For Zr (P6/mmm), I look for the thickness of a film with (0001) faces that brings the density of states near the Fermi level to 1.49 states/eV per atom, with a tolerance of 0.02 states/eV per atom. Each run is an rVV10 calculation in VASP. All structures come from an earlier relaxation with r2SCAN. For this question, I am limited to 5.2, 8.3, 11.4 and 14.5 Å.

My first run is at 11.4 Å. The result is 1.31 states/eV per atom. The value is too low. With only one run I cannot tell in which direction to move, so I try 8.3 Å next and obtain 1.50 states/eV per atom. That is close enough to the target of 1.49 states/eV per atom, and I stop after two runs.